### Finding the strain along [100] under uniaxial stress that gives ZrSnPb2O6 (Pmm2) a target transverse strain

Which strain along [100] under uniaxial stress gives ZrSnPb2O6 (Pmm2) a transverse strain of -0.22 %, to within 0.04 %? Runs with PBE in VASP settle the question. For this task, you pick your runs from -1.5, -0.75, +0.75 and +1.5 % and from nothing else.

At -1.5 %, the first calculation yields 0.44 %. So far the result is too high. We know that a crystal that is stretched in one direction usually shrinks across it. This tells us which side to search, and the next run uses -0.75 %, which gives 0.21 %.

From a linear estimate, the target lies at about +0.65 %. You run the nearest setting, +0.75 %, which gives -0.20 %. This lies within the tolerance, so the search stops.